Search among crystals that contain zinc for a specified longitudinal speed of sound

Which of 13 crystals that contain zinc has a longitudinal speed of sound of 4.639 km/s, to within 0.080 km/s? Candidates are calculated one after another with PBE in the unnamed code.

The table below shows the mean nearest-neighbour distance of each candidate, as obtained in earlier calculations.

| candidate | structure | mean nearest-neighbour distance (Å) |
|---|---|---|
| ZnTe | wurtzite | 2.68 |
| ScZn2Ga3O8 | R-3m | 2.01 |
| ZnSn3Te4 | Pm-3m | 3.13 |
| NbVZnCdO7 | P1 | 1.83 |
| ZnBeTeSe | P3m1 | 2.36 |
| Zn6TeSe4S | P3m1 | 2.47 |
| ZnHg2Te3 | C2 | 2.71 |
| ZnCd3O4 | Pm-3m | 2.34 |
| Mg3ZnSe4 | P-43m | 2.54 |
| ZnCdGe2O6 | R3 | 1.93 |
| ZnCdTe2 | R3m | 2.73 |
| BaCa3Zn2N4 | Amm2 | 2.08 |
| LaZnSbS | P4/nmm | 2.81 |

For crystals that contain zinc, previous results show a tendency for the longitudinal speed of sound to be lower where the mean nearest-neighbour distance is larger. This is used to guide the search. Calculated first, ZnCdTe2 gives a longitudinal speed of sound of 3.325 km/s. Too low. The search turns to ZnCd3O4, whose mean nearest-neighbour distance of 2.34 Å is smaller, and finds 5.079 km/s. The straight line defined by the last two results meets the target at a mean nearest-neighbour distance of approximately 2.44 Å. The next calculation is therefore for Zn6TeSe4S, whose mean nearest-neighbour distance of 2.47 Å is the closest available, and it gives 4.234 km/s. A straight line through the last two results puts the target at a mean nearest-neighbour distance of about 2.41 Å. Among the remaining candidates, ZnBeTeSe comes nearest, with 2.36 Å, and it gives 4.439 km/s. After four runs, the search is closed without a result. The rule used to select candidates, taken together with the values already computed, places the required mean nearest-neighbour distance between 2.34 Å and 2.36 Å. No untried candidate lies in this range. Of the crystals examined, ZnBeTeSe came nearest, with 4.439 km/s.